### Finding the pressure that gives RbLuAsI (R3m) a chosen volume per atom

The question was at which pressure the volume per atom of RbLuAsI (R3m) reached 31.701 Å³, within 0.200 Å³. We answered it with PBEsol calculations in the unnamed plane-wave code. Runs were possible only at 0, 1, 2 and 4 GPa.

A first run at 0 GPa came out at 32.871 Å³. So far the result was too high. It is known that pressure lowers the volume per atom. That pointed to 2 GPa as the next setting. The run gave 30.948 Å³.

From the last two runs, a straight line gave about 1.2 GPa. We took 1 GPa, the closest available. It gave 31.831 Å³. The target was 31.701 Å³, and this result fell within the tolerance. The search ended.